This section determines, by PBEsol calculations in VASP 6.6.1, the biaxial strain in the (001) plane that brings the maximum atomic spin moment of FeGe2 (I4/mcm) to 1.33 μB with a tolerance of 0.01 μB. The available runs are restricted to -2, -1, 0, +1 and +2 %.

Run one is made at -1 % and gives 1.22 μB.

The value is too low. With only one point there is no indication of direction, so a second run follows at +1 %, giving 1.33 μB. This is within tolerance of the target, so the search ends here.